Using VASP 6.6.1 with PBEsol, we search for the strain along [001] under uniaxial stress at which Ti2V2Si3Ge (Pmm2) reaches a uniaxial stress of -5.3 GPa, within 0.5 GPa. Calculations are available only at the following settings: -3, -1.5, +1.5 and +3 %.

The search begins at -1.5 %, where the result is -2.5 GPa. The value so far is too high. Since more stretching needs more tensile stress, the next setting should lie on the side this indicates, so we try -3 %. It gives -5.3 GPa. The result lies within the tolerance, so no further runs are needed.